Films with (100) faces that contain oxygen screened for a given work function

Calculations with PBEsol in VASP 6.6.1 were run one candidate at a time to find which of 13 films with (100) faces that contain oxygen had a work function of 4.98 eV, within 0.10 eV. We started from the mean nearest-neighbour distance of the candidates, which earlier calculations had already provided, as given below.

| candidate | crystal structure | film | mean nearest-neighbour distance (Å) |
|---|---|---|---|
| Bi2SeO2(100) | I4/mmm | 5.8 Å | 2.39 |
| CeZnSbO(100) | P4/nmm | 8.2 Å | 2.42 |
| CuBiTeO(100) | P4/nmm | 4.0 Å | 2.26 |
| VRuO4(100) | Cmmm | 13.0 Å | 1.88 |
| Ta2FeO6(100) | P4_2/mnm | 9.6 Å | 1.92 |
| WO2(100) | rutile | 7.4 Å | 1.94 |
| La2CuO4(100) | I4/mmm | 7.9 Å | 2.13 |
| Cr2SeO3(100) | – | 9 Å, Se at the surface | 1.92 |
| HfTa2O6(100) | I4/mmm | 5.3 Å | 2.09 |
| OsO2(100) | rutile | 11.2 Å | 1.94 |
| IrRuO4(100) | P-42_1m | 4.5 Å | 1.91 |
| NbVO4(100) | P-42_1m | 4.7 Å | 1.85 |
| NbCrO4(100) | I-4m2 | 5.8 Å | 1.89 |

We used a trend seen in earlier results for films with (100) faces that contain oxygen: a larger mean nearest-neighbour distance mostly went with a smaller work function.

The search began with Bi2SeO2(100). Its work function was calculated as 4.26 eV. That was too low, so a crystal with a smaller mean nearest-neighbour distance came next: CuBiTeO(100), whose mean nearest-neighbour distance was 2.26 Å. It gave 3.78 eV. With CuBiTeO(100), the result moved away from the target although the rule of thumb suggested otherwise, so the mean nearest-neighbour distance was not the only factor at work. The search continued. With the result too low, we chose HfTa2O6(100), whose mean nearest-neighbour distance of 2.09 Å was smaller. Its calculation gave 3.04 eV. Against expectation from the rule of thumb, the value for HfTa2O6(100) moved away from the target, so other factors besides mean nearest-neighbour distance played a part. The search was continued. Because the last result was too low, NbVO4(100), with a smaller mean nearest-neighbour distance of 1.85 Å, was calculated next and gave 5.04 eV. That result matched 4.98 eV within the tolerance, so the search stopped after four runs.